# Screening crystals of four elements by band gap

Among 8 crystals of four elements, we seek one whose band gap is 0.65 eV, to within 0.03 eV. Runs in VASP with r2SCAN+D4 give the band gap candidate by candidate. The geometries are those relaxed beforehand with LDA. The mean atomic mass of each candidate, known beforehand, appears below.

| candidate | structure | mean atomic mass (u) |
|---|---|---|
| GaInAg2Te4 | Ama2 | 114 |
| GaInAg2Te4 | I-4 | 114 |
| In2Ag2Se3S | C2 | 89 |
| AlIn3As3P | R3m | 78 |
| LuZn3As2P | P-6m2 | 79 |
| Ag2SiTeO6 | R3 | 47 |
| Zn3Hg2Te4Se | Imm2 | 119 |
| Al2GaInO6 | Cm | 33 |

For crystals of four elements, earlier results link a higher mean atomic mass to a smaller band gap in most cases. The search uses this to pick candidates.

For GaInAg2Te4 (I-4), the first candidate, the calculation gives 0.76 eV.

The result exceeds the target. We move to a higher mean atomic mass and pick Zn3Hg2Te4Se (119 u), which gives 0.64 eV.

This crystal meets the target of 0.65 eV. The search ends after two runs.